## Matching a required formation energy within a set of crystals that contain bismuth

Calculations with PBE in Quantum ESPRESSO 7.5 are used to find which of 16 crystals that contain bismuth has a formation energy of −0.5601 eV/atom, within 0.1000 eV/atom. They are made for one candidate at a time. For each candidate, the volume per atom is already known from previous calculations, and the table below gathers them.

```
candidate            volume per atom (Å³)
KSrHfBiO6 (F-43m)                   14.59
GaIn3Bi4 (P-43m)                    38.36
TiFe2BiO6 (R3)                      11.79
Pd3Rh3Bi5Sb (Cm)                    22.20
Na2Pb6BiSbO12 (R-3)                 16.25
Ca2TaBiO6 (I4/m)                    14.42
Be3BiP (Pmm2)                       16.46
K4BiAsO5 (Amm2)                     22.54
Y2AlBiO6 (Fm-3m)                    13.51
BiSb (R3m)                          34.22
K4BiSbO5 (Amm2)                     22.60
NaBiCl2F2 (P4mm)                    18.39
AlGaBi2 (P3m1)                      33.39
Sc2TlBi3 (P-6m2)                    30.98
La4Bi3Sb (Pm-3m)                    36.32
Sc2AlBiO6 (R32)                     12.51
```

For crystals that contain bismuth, previous results indicate that the volume per atom and the formation energy tend to rise together, those with a larger volume per atom mostly having a higher formation energy. We use this to pick candidates. First we calculate Ca2TaBiO6, which gives −2.4434 eV/atom. This is too low, so the next candidate should have a larger volume per atom: Sc2TlBi3, with a volume per atom of 30.98 Å³. It gives −0.2851 eV/atom. The result lies above the target. We therefore turn to a crystal with a smaller volume per atom, namely K4BiSbO5 (22.60 Å³), and obtain −1.3168 eV/atom. Taken as a whole, the search leads to a plain conclusion. According to both the results and the rule that steered the search, a crystal meeting the target of −0.5601 eV/atom would need a volume per atom between 22.60 Å³ and 30.98 Å³. None of the remaining candidates has a volume per atom in that range, so no further run followed the three runs already made. Of the crystals computed, Sc2TlBi3 came closest, with −0.2851 eV/atom.